The aim was to find, among 9 crystals of two elements, one whose maximum zone-centre phonon frequency without LO shift is 212 cm⁻¹ to within 10 cm⁻¹. I used PBEsol in VASP 6.6.1 and calculated one candidate at a time. Earlier calculations give the mean nearest-neighbour distance of all candidates, as listed below.

| candidate | structure | mean nearest-neighbour distance (Å) |
|---|---|---|
| Nb3Sb | Pm-3n | 2.6945 |
| MgPd3 | Cu3Au type | 2.7613 |
| SmCd | CsCl type | 3.3020 |
| Ti3N2 | R-3m | 2.0686 |
| In3Sn | I4/mmm | 3.2812 |
| AlRe2 | I4/mmm | 2.6258 |
| InSi | rock salt | 2.7744 |
| TaNi | P4/nmm | 2.5631 |
| Al2Mo | P6/mmm | 2.5817 |

For crystals of two elements, earlier results indicate that a larger mean nearest-neighbour distance mostly goes with a smaller value of maximum zone-centre phonon frequency without LO shift, and I chose the candidates with this in mind.

I started with MgPd3, which gives 268 cm⁻¹. The result lies above the target, so the next candidate was In3Sn, with a larger mean nearest-neighbour distance of 3.2812 Å. Its result is 112 cm⁻¹. The result lies below the target, so the next candidate was InSi, with a smaller mean nearest-neighbour distance of 2.7744 Å. Its result is 215 cm⁻¹. This is the crystal sought, with a value that matches 212 cm⁻¹ within the tolerance.